The aim was to find the biaxial strain in the (0001) plane at which the volume per atom of Cd4TeSeS2 (R3m) came to 27.354 Å³, within 0.060 Å³. The runs used PBEsol in VASP 6.6.1. Only a fixed set of settings was available for the simulations: -2, -1, 0, +1 and +2 %.

At 0 %, the starting point, the result was 27.844 Å³. The value so far was too high. Since stretching a crystal usually gives it more volume, the next run used −2 %, which gave 27.233 Å³.

With the target somewhere between −2 % and 0 %, a run at −1 % followed. The result was 27.542 Å³. No setting hit the mark. The neighbours −2 % and −1 % bracketed 27.354 Å³, yet both missed by more than the tolerance allowed. Of the two, −2 % came closest, with 27.233 Å³, and a straight line through both results crossed the target near −1.6 %.